Target: density of NbWMo (P3m1) equal to 12.587 g/cm³, tolerance 0.010 g/cm³. Variable: biaxial strain in the (0001) plane. Method: PET-OMat-S. Program: UPET. Runs are available only at the following settings: -3, -2, -1 and 0 %.

The initial calculation at 0 % yields 12.399 g/cm³. Because stretching a crystal usually lowers its density, and the value obtained so far is too low, the search moves to -1 %. This run gives 12.496 g/cm³. From a linear estimate the target lies at about -1.9 %. At -2 %, the nearest available setting, the value is 12.587 g/cm³. This is within the tolerance, and the search ends.